# Finding the right biaxial strain in the (001) plane for the minimum direct gap of ZnTe (zinc blende)

You wanted to know what biaxial strain in the (001) plane brings the minimum direct gap of ZnTe (zinc blende) to 1.242 eV, give or take 0.008 eV. I ran PBE+D3(BJ) calculations in Quantum ESPRESSO to find out. The set-up only allows runs at -0.8, 0, +0.8 and +1.6 %, so I can't check any intermediate values.

At -0.8 %, the starting point, the result was 1.322 eV. The first run used a setting at one end of the range, and its result was too high. That leaves only the settings on one side, so I tried 0 % next, which gave 1.314 eV. Since the value moved towards the target without reaching it, I carried on in the same direction to +0.8 %, which gave 1.239 eV. That falls within the tolerance, so no further runs were needed.